We look for a crystal among 11 crystals of space group P-62m that contain germanium whose density is 9.8 g/cm³, to within 0.2 g/cm³. Each candidate is calculated in turn, using SevenNet-l3i5 in SevenNet. The table below lists the mean atomic mass of each candidate, which is already known.

```
candidate,mean atomic mass (u)
MnRhGe,76.83
Pt2Ge,154.26
HfRhGe,118.01
CaAgGe,73.53
Ti3Co3Si2Ge,49.91
Ta3Co3SiGe2,99.22
Zr6NiGe2,83.48
Ni6Ge2P,58.71
FeRhGe,77.13
Pd6SiGe2,90.21
Nb3Co3SiGe2,69.87
```

The choice of candidates follows a trend seen in earlier results for crystals of space group P-62m that contain germanium. In these, a higher mean atomic mass usually comes with a higher density.

First, Ti3Co3Si2Ge is calculated. The result is 6.3 g/cm³.

Too low, so we move to a higher mean atomic mass. The candidate is Pd6SiGe2, at 90.21 u. The calculation yields 9.9 g/cm³.

This crystal fulfils the target of 9.8 g/cm³. The search is complete.